### Finding the strain along [0001] under uniaxial stress that gives KZnAs (P6_3/mmc) the required minimum optical phonon frequency

We want the strain along [0001] under uniaxial stress at which KZnAs (P6_3/mmc) has a minimum optical phonon frequency of 41 cm⁻¹, to within 1 cm⁻¹. The runs below use PET-OMAD-S in UPET 0.3.1. Only the settings 0, +1.2, +2.4 and +3.6 % can be used here, so any value in between has to be judged from these runs.

We start at +3.6 %. This gives 37 cm⁻¹. We began at the edge of the range of settings, and the value fell short. The search can only continue on the remaining side, and the next candidate is +2.4 %, giving 41 cm⁻¹. That meets the target within the tolerance, which ends the search after two runs.